## Finding the shear strain between [001] and [110] at which AlRu (CsCl type) reaches a given mean nearest-neighbour distance

We searched for the shear strain between [001] and [110] that brings the mean nearest-neighbour distance of AlRu (CsCl type) to 2.5345 Å within 0.0040 Å, using r2SCAN in VASP 6.6.1. The possible settings are 0, +1.5, +3 and +4.5 %, and no others.

First result: 2.5829 Å, at 0 %. With the first run at an extreme setting and its value too high, the search can only continue to one side. +3 % gives 2.5464 Å.

A straight line through the last two runs reaches the target near +4.0 %. The nearest available setting, +4.5 %, gives 2.5281 Å. No available setting reaches 2.5345 Å within tolerance. It lies between the results for the neighbours +3 % and +4.5 %, of which +4.5 % is closer, with 2.5281 Å. A straight line between them gives about +4.0 %.